At which biaxial strain in the (0001) plane does NaCNO (R3m) have an effective hole mass of 2.30 mₑ? A deviation of up to 0.01 mₑ is accepted. The search uses r2SCAN calculations run in VASP. Calculations can be performed at -1.5, -0.75, 0, +0.75 and +1.5 % and at no other setting.

Run 1: 0 %. Result: 2.33 mₑ. This is above the target. A second point is needed to see the trend. It is taken at +0.75 % and gives 2.36 mₑ. A linear estimate from the last two runs gives about -0.75 %. The closest setting available is -0.75 %. The run there gives 2.30 mₑ. This matches the target of 2.30 mₑ closely enough. The search ends.